Using PBEsol in VASP, we look for the strain along [1-100] under uniaxial stress that brings the transverse strain of Li2TaNbO6 (R-3) to -0.453 %, within 0.040 %. Runs are available at -2, -1, +1 and +2 % and at no other setting, so the answer must be one of these.

We begin at -1 %, which gives 0.215 %. The value so far is too high. Since a crystal that is stretched in one direction usually shrinks across it, we move to +2 %, which gives -0.431 %. We are now within the tolerance, so no further run is needed. The search takes two runs in total.